For CsLuC2O6 (C2/c), the effective electron mass depends on the pressure. Runs with MS2 in VASP are used to find where it equals 1.06 mₑ, within 0.02 mₑ. Calculations can be run only at the settings 0, 5, 10 and 20 GPa.

The search starts at 10 GPa, where the value is 1.39 mₑ. This is too high. One run does not show which way to go, so a second run follows at 20 GPa. It gives 1.46 mₑ. The value moved away from the target. We therefore turn to 0 GPa, on the other side, which yields 1.07 mₑ. The result falls within the tolerance around the target. The search is complete after three runs.

The complete sequence of runs is given in the table that follows. Each row corresponds to one run, in chronological order.

```json
[
  {"pressure (GPa)": 10, "electron mass (mₑ)": 1.39},
  {"pressure (GPa)": 20, "electron mass (mₑ)": 1.46},
  {"pressure (GPa)": 0, "electron mass (mₑ)": 1.07}
]
```